At what strain along [001] under uniaxial stress does the volume per atom of HfSeS (P2_1/m) reach 21.98 Å³, within 0.02 Å³? We answer this with LDA calculations in GPAW 26.7.0. The settings open to us are limited to -1.6, -0.8, 0, +0.8 and +1.6 %.

A first calculation at 0 % yields 22.09 Å³.

So far the result is too high, and stretching a crystal usually gives it more volume. That points to −1.6 %, which gives 21.86 Å³.

Drawing a straight line through the last two results suggests about −0.77 %. The nearest setting we can use is −0.8 %, giving 21.97 Å³.

That is within the tolerance of the target, so the search stops here.